The task is to find the biaxial strain in the (0001) plane that brings the strain normal to the plane of Si2Ge2SnC (P3m1) to -0.34 % within 0.07 %. To this end, calculations were performed with r2SCAN in VASP. The available settings are limited to -2, -1, +1 and +2 %, and calculations at intermediate values are not possible.

The initial run was made at -1 % and produced 0.34 %.

Because a crystal that is stretched in a plane usually gets thinner across it, a value that is too high indicates which side of the range to pursue. The run at +1 % was chosen on that basis and yields -0.32 %.

The tolerance is met, and the search is accordingly closed.